Screening crystals of space group Immm that contain oxygen for a desired formation energy

Among 12 crystals of space group Immm that contain oxygen, a crystal is sought whose formation energy is -1.93 eV/atom, within 0.05 eV/atom. Each candidate is calculated in turn with SevenNet-l3i5+D3(BJ), using SevenNet 0.13.0. Earlier calculations give the mean nearest-neighbour distance of each candidate, listed below.

| candidate | mean nearest-neighbour distance (Å) |
|---|---|
| HfSn3O8 | 2.08 |
| ZrSiGe2O8 | 1.88 |
| Ba3SrO8 | 1.89 |
| ZrGe2O6 | 1.99 |
| SiGe2SnO8 | 1.86 |
| TiGe3O8 | 1.90 |
| CaMg4O5 | 2.11 |
| Zr3HfO8 | 2.10 |
| HfTi3O8 | 1.97 |
| Mg4HgO5 | 2.09 |
| Hf2GeSnO8 | 1.98 |
| Mg4CdO5 | 2.10 |

Previous calculations on crystals of space group Immm that contain oxygen show a tendency for the formation energy to be lower when the mean nearest-neighbour distance is larger, and this informs the selection.

The first candidate is HfTi3O8, whose formation energy comes out as -3.17 eV/atom.

Since the result is too low, SiGe2SnO8 is chosen next for its smaller mean nearest-neighbour distance of 1.86 Å. The result is -1.90 eV/atom.

This crystal is the one sought, and the search ends here.